Which of 10 crystals of space group C222 that contain phosphorus has a lattice parameter c of 5.504 Å, within 0.020 Å? Runs with PET-OMat-S in UPET test one candidate at a time. For every candidate, the mean atomic mass is known in advance. It is listed below.

| candidate | mean atomic mass (u) |
|---|---|
| Al3As2P | 43.63 |
| Al4Cu2AsPSe4 | 54.73 |
| AlGaIn4As2P4 | 69.14 |
| In6AsP5 | 76.56 |
| In3AsP2 | 80.22 |
| Al3AsP2 | 36.30 |
| Al6AsP5 | 32.64 |
| Ga6AsP5 | 54.01 |
| Ga6P5N | 48.93 |
| AlGa5P6 | 46.79 |

Among crystals of space group C222 that contain phosphorus, a higher mean atomic mass mostly goes with a larger lattice parameter c, according to earlier results. We use this to choose the next candidate.

The first candidate, Ga6AsP5, gives 5.549 Å. The result is too high. Next is a crystal with a lower mean atomic mass: AlGa5P6, with 46.79 u. It gives 5.504 Å. This crystal is the one sought. The search ends.